Finding the strain along [1-100] under uniaxial stress that gives ScInN2 (P3m1) the wanted mean nearest-neighbour distance

At which strain along [1-100] under uniaxial stress does the mean nearest-neighbour distance of ScInN2 (P3m1) reach 2.1193 Å, within 0.0006 Å? To answer this I ran calculations with rev-vdW-DF2 in CP2K 2026.2. Runs are possible only at the following settings: -2, -1, 0, +1 and +2 %.

The calculation at 0 %, the first of the series, gave 2.1236 Å. It is known that stretching a crystal usually moves its atoms apart. As the value was too high, the next run used −1 %, and the result was 2.1204 Å. Since the last step helped but did not go far enough, I continued to −2 %, which gave 2.1175 Å. The target of 2.1193 Å falls between the results for the neighbouring settings −2 % and −1 %. Since neither result is within the tolerance, no setting qualifies. The best available is −1 %, with 2.1204 Å, and a linear estimate between the two results gives about −1.4 %.